My target is a lattice parameter a of 3.665 Å for MgZnCd2S4 (Pmmm), with a tolerance of 0.006 Å. I vary the pressure and calculate each setting with SevenNet-0 in SevenNet. I have set up calculations at 0, 3, 6 and 9 GPa only. Settings between these values are not possible.

At 0 GPa I get 3.788 Å. The value so far was too high. Since pressure usually shortens the lattice parameters, I moved to 3 GPa, on the side this points to, and obtained 3.740 Å. A straight line through the last two runs reaches the target at about 7.7 GPa. The nearest available setting is 9 GPa, which gives 3.665 Å. This is within the tolerance, so I stopped the search after three runs.